Matching a target mean nearest-neighbour distance within crystals that contain gallium

The task is to find, among 13 crystals that contain gallium, one with a mean nearest-neighbour distance of 2.06 Å ± 0.02 Å. The candidates are calculated one after another with PBEsol+D3 in GPAW 26.7.0.

Known mean atomic masses of the candidates:

```
candidate,structure,mean atomic mass (u)
CeGaO3,cubic perovskite,52
GaP,zinc blende,50
Al2Ga4AsP5,P1,47
GaS,NiAs type,51
Ga2AsP,P3m1,61
Ga2TeSe,P3m1,87
GaBP2,R3m,36
Ga4PN3,P-43m,44
GaAlAs2,Pmn2_1,62
Ga2AsP,C2/m,61
AlGaIn2N4,Pm,48
GaP,wurtzite,50
GaAlAs2,P-4m2,62
```

Earlier results for crystals that contain gallium show that those with a higher mean atomic mass mostly have a larger mean nearest-neighbour distance. This guides the choice of candidates. The first candidate is GaAlAs2 (Pmn2_1). Its mean nearest-neighbour distance comes out as 2.45 Å. The last value is too high. Choosing a lower mean atomic mass leads to GaBP2, with a mean atomic mass of 36 u, which gives 2.07 Å. The search ends here after two runs: this crystal meets the target.